Screening crystals of space group P4/mbm by maximum zone-centre phonon frequency without LO shift

Which of 12 crystals of space group P4/mbm has a maximum zone-centre phonon frequency without LO shift of 256.4 cm⁻¹, within 10.0 cm⁻¹? The maximum zone-centre phonon frequency without LO shift is calculated with PET-OMat-S in UPET, one candidate at a time.

The mean nearest-neighbour distance of every candidate is known from earlier calculations:

\begin{tabular}{lr}
\hline
candidate & mean nearest-neighbour distance (Å) \\
\hline
Lu2AgGe2 & 2.72 \\
Ti2IrSi2 & 2.47 \\
Lu2Pd2Sn & 2.85 \\
Ti2PdSi2 & 2.46 \\
Zr2WSi2 & 2.57 \\
Ga2Mo3 & 2.54 \\
ReMoO6 & 1.89 \\
Zn3Ge2 & 2.67 \\
CaY2Ge2 & 2.87 \\
Sc2Ag2Sn & 2.86 \\
Ta3Cd2 & 2.76 \\
Sc2Pd2Pb & 2.84 \\
\hline
\end{tabular}

For crystals of space group P4/mbm, earlier results show mean nearest-neighbour distance and maximum zone-centre phonon frequency without LO shift mostly moving in opposite directions. A larger mean nearest-neighbour distance therefore points to a lower maximum zone-centre phonon frequency without LO shift. For Ga2Mo3, the first candidate, the maximum zone-centre phonon frequency without LO shift comes out as 312.7 cm⁻¹. A larger mean nearest-neighbour distance should lower the result, so Zr2WSi2 (2.57 Å) follows and gives 435.4 cm⁻¹. For Zr2WSi2, the result moved away from the target. The mean nearest-neighbour distance is only a rough guide, and another candidate comes next. Since the result lies above the target, Ta3Cd2 comes next, with a larger mean nearest-neighbour distance of 2.76 Å. Its value is 258.1 cm⁻¹. This crystal is the one sought, and the search ends.